The task is to pick out, from 14 crystals that contain strontium, a crystal whose formation energy is −2.95 eV/atom within 0.10 eV/atom. Each candidate is calculated in turn with r2SCAN, using VASP 6.6.1. For reference, these are the volumes per atom of the candidates, known from earlier calculations:

| candidate | structure | volume per atom (Å³) |
|---|---|---|
| Sr2ZrSnO6 | P4/mcc | 13.650 |
| SrAl2SnO6 | I-42m | 10.325 |
| Ba4SrSn5O15 | P4/mmm | 14.003 |
| BaSrZr2O6 | Amm2 | 14.588 |
| Sr3Zr2RuO9 | P4/mmm | 13.643 |
| SrPd2As2 | I4/mmm | 19.937 |
| Sr2ZrSnO6 | P4/mbm | 13.640 |
| NaSrInHg | P4/mmm | 29.066 |
| Sr3HfTiO7 | I4mm | 13.842 |
| SrCaTi2O6 | I-42m | 11.614 |
| Sr2TiGeO6 | Fm-3m | 11.493 |
| SrH2 | fluorite | 16.770 |
| Sr2PbO4 | I4/mmm | 16.307 |
| Sr3WO6 | R-3 | 16.115 |

Among crystals that contain strontium, a larger volume per atom has mostly gone with a higher formation energy in earlier results. That helped decide which candidate to try.

The first calculation, for SrPd2As2, gave −0.85 eV/atom.

Too high, so the search moved to a smaller volume per atom. The next candidate, SrCaTi2O6 with 11.614 Å³, gave −3.48 eV/atom.

From the two latest results, a straight line suggests a volume per atom of roughly 13.291 Å³. Among the remaining candidates, Sr2ZrSnO6 (P4/mbm) is closest with 13.640 Å³. Its result was −3.08 eV/atom.

A linear estimate from the last two results points to a volume per atom of about 14.298 Å³. I took BaSrZr2O6, the nearest of those left with 14.588 Å³, and got −3.62 eV/atom.

Against the rule of thumb, BaSrZr2O6 took the result further from the target. So the volume per atom is only part of the picture, and the search continues. Since the result is below the target, I moved to a larger volume per atom and took SrH2 (16.770 Å³), which gave −0.63 eV/atom.

The linear estimate from the last two results is a volume per atom of about 15.077 Å³. The remaining candidate nearest to that is Sr3WO6, at 16.115 Å³, and it gave −3.00 eV/atom.

Since that is close enough to −2.95 eV/atom, this crystal is the one the search was meant to find, and the search ends after six runs.